At which biaxial strain in the (001) plane does the density of SrSnO3 (Imma) reach 6.23 g/cm³, within 0.01 g/cm³? PBE calculations in GPAW are used to find out. Runs are available only at -1.5, -0.75, 0, +0.75 and +1.5 %.

At 0 %, the starting point, the result is 6.17 g/cm³. The result so far is too low. Since stretching a crystal usually lowers its density, the next run uses -1.5 %, which gives 6.30 g/cm³. The last two results, joined by a straight line, point to about -0.69 %. We run the nearest available setting, -0.75 %, and obtain 6.23 g/cm³. This meets the target of 6.23 g/cm³ within the allowed deviation. No further runs are needed.